# Finding the biaxial strain in the (010) plane that gives Ga6SbAs3PN (Cm) a desired in-plane stress

We want to find the biaxial strain in the (010) plane at which Ga6SbAs3PN (Cm) has an in-plane stress of -0.7 GPa, to within 0.1 GPa, using PBE calculations in the unnamed plane-wave code. Calculations are available only at the following settings: -1, -0.5, +0.5 and +1 %.

The search opens with a run at -1 %, which gives -1.4 GPa.

The value so far is too low. Since more stretching needs more tensile stress, the next setting to try is -0.5 %, which gives -0.7 GPa.

With that, the target is met within the tolerance, and the search ends.